How to set the biaxial strain in the (0001) plane so that MgCo6Ge6 (P6/mmm) reaches a chosen volume per atom

We want the biaxial strain in the (0001) plane at which MgCo6Ge6 (P6/mmm) has a volume per atom of 12.393 Å³, give or take 0.060 Å³. The runs below use PET-OMAD-S in UPET 0.3.1. You can't pick an arbitrary value here. Runs are possible only at -3, -1.5, 0, +1.5 and +3 %.

I started at 0 %, which gives 12.654 Å³. At this point the result is too high. The physics helps here: stretching a crystal usually gives it more volume. So -3 % is the sensible next step, and it returns 12.084 Å³. A straight line through the last two runs reaches the target at about -1.4 %. The nearest available setting is -1.5 %, which gives 12.365 Å³. The result is within the tolerance around the target, which ends the search after three runs.